The aim is to find the biaxial strain in the (110) plane that brings the band gap of Cs2SnPbBr6 (P4/mmm) to 2.05 eV, with a tolerance of 0.02 eV. Runs were done with GLLB-SC in GPAW. Geometries were taken from a previous relaxation with PBE. Calculations can be carried out at -2.4, -1.2, 0, +1.2 and +2.4 % only.

At +1.2 %, a value of 2.12 eV is obtained. The value is above the target. Since a single run does not show which way to go, a second one was made at 0 %, giving 2.05 eV. The target of 2.05 eV is thus met within tolerance, and the search stops here.